Here we search among crystals. There are 8 crystals that contain nitrogen to choose from. We want a cohesive energy of 1.85 eV/atom (within 0.06 eV/atom). Each calculation uses VASP 6.6.1 with Hartree-Fock and covers one candidate. A note on structures. These were relaxed with HSE06 before the calculations here. We already know the mean atomic mass for every candidate. Here it is:

| candidate | structure | mean atomic mass (u) |
|---|---|---|
| BeCN2 | I-42d | 12 |
| AgTeCN | R3m | 65 |
| BeGeN2 | I-42d | 27 |
| SbNO | I2_12_12_1 | 51 |
| PNO | I2_12_12_1 | 20 |
| MgCN2 | R-3m | 16 |
| AgCSN | R3m | 41 |
| MgZnC2N4 | P2/m | 21 |

Among crystals that contain nitrogen, a higher mean atomic mass mostly goes with a lower cohesive energy. This guides our choice.

1. First up: PNO. We get a cohesive energy of 2.69 eV/atom.
2. Too high, so the next pick has a higher mean atomic mass. That is AgCSN, at 41 u, and it comes out at 2.46 eV/atom.
3. Above the target, so the next candidate should have a higher mean atomic mass. SbNO, at 51 u, gives 1.04 eV/atom.

So far, nothing fits. Our rule, applied to the results, narrows the mean atomic mass to the range from 41 u to 51 u. We have no untried crystal in that range. The best we found was AgCSN, at 2.46 eV/atom.